I searched for the strain along [010] under uniaxial stress at which the density of AlInCu2O4 (C2/m) comes to 6.098 g/cm³, with a tolerance of 0.005 g/cm³, running LDA in GPAW 26.7.0. For this I'm restricted to runs at -1.6, -0.8, 0, +0.8 and +1.6 %.

My first run was at +0.8 %, which gives 6.015 g/cm³. The result so far is too low, and stretching a crystal usually lowers its density. That points to 0 %, and the run there gave 6.043 g/cm³. Linearly, the last two runs point to about -1.57 %. I used -1.6 %, the nearest available setting, which comes out at 6.097 g/cm³. That meets the target within the tolerance, after three runs.